Which of 9 crystals of space group P3m1 has an elastic constant C12 of 122.4 GPa, within 5.0 GPa? The search answers this by calculating one candidate at a time with SevenNet-l3i5 in SevenNet.

The following table gives the mean nearest-neighbour distance of each candidate. The values come from earlier calculations.

| candidate | mean nearest-neighbour distance (Å) |
|---|---|
| In2CO | 2.194 |
| Si5Ge7 | 2.429 |
| Si7Sn9 | 2.607 |
| ZrHfSiN3 | 2.089 |
| VSiSnC | 2.068 |
| Cr2WMoN4 | 2.086 |
| CdHg2PbSe4 | 2.741 |
| TiNbAl2Co8 | 2.420 |
| NbGeC2 | 2.036 |

For crystals of space group P3m1, earlier results link mean nearest-neighbour distance and elastic constant C12. A higher value of one mostly comes with a lower value of the other. The choice of candidates follows this. The search starts with Si7Sn9. The result is 37.5 GPa. The target is higher than this. A smaller mean nearest-neighbour distance is needed. In2CO, with 2.194 Å, yields 87.3 GPa. The result is too low. So the search turns to a smaller mean nearest-neighbour distance. The choice is VSiSnC, at 2.068 Å. Its result is 121.1 GPa. The tolerance is met. The search ends after three runs.